Searching crystals of space group P4/n that contain oxygen for a target lattice parameter c

The question is which of the 11 crystals of space group P4/n that contain oxygen reaches a lattice parameter c of 5.94 Å within 0.06 Å. Each candidate gets its own calculation with PBE+U in VASP. Known beforehand is the mean atomic mass of every candidate:

| candidate | mean atomic mass (u) |
|---|---|
| CaMn4O9 | 28.84 |
| VNO5 | 20.71 |
| CrWO5 | 45.12 |
| Cr4CdO9 | 33.17 |
| VMoO5 | 32.41 |
| CrSeO5 | 30.14 |
| MnWO5 | 45.54 |
| MgMn4O9 | 27.72 |
| FeReO5 | 46.01 |
| CrMoO5 | 32.56 |
| CaV4O9 | 27.70 |

The candidates are crystals of space group P4/n that contain oxygen. In earlier results for such crystals, a higher mean atomic mass mostly went with a smaller lattice parameter c. This rule guides the search. The search starts with MnWO5, whose lattice parameter c is 3.81 Å. This is below the target. A candidate with a lower mean atomic mass is needed, and VNO5 (20.71 u) is chosen. It gives 5.91 Å. This crystal meets the target of 5.94 Å. The search stops here.